The 12 crystals of space group Imm2 considered here are calculated one at a time with PBEsol in VASP, until one gives a minimum direct gap of 3.534 eV within 0.200 eV. For each candidate, the volume per atom has already been calculated. The values are as follows.

```
candidate  volume per atom (Å³)
Si3Ge2Sn                   23.1
BaSrHf2O6                  13.9
MgCd2Te3                   33.9
LaSc3S6                    21.6
Al3Sb2P                    26.0
Zn2HgSe3                   24.4
SiGeO4                     18.9
CaZrAl2O6                   9.9
MgHfAl2O6                   9.5
ZrAl2PbO6                  10.5
LuYAl2O6                   10.0
LuScInN3                   12.3
```

For crystals of space group Imm2, earlier calculations indicate that the minimum direct gap is mostly smaller where the volume per atom is larger. The selection of candidates follows this trend. LuScInN3 is taken first. Its minimum direct gap is 1.460 eV. The value lies below the target, so MgHfAl2O6, whose volume per atom of 9.5 Å³ is smaller, is calculated next, giving 3.928 eV. A straight line through the last two results puts the target at a volume per atom of about 9.9 Å³. Of the candidates left, CaZrAl2O6 comes nearest (9.9 Å³), and it gives 3.611 eV. With the target of 3.534 eV met within the tolerance, the search ends here, after three runs, with this crystal.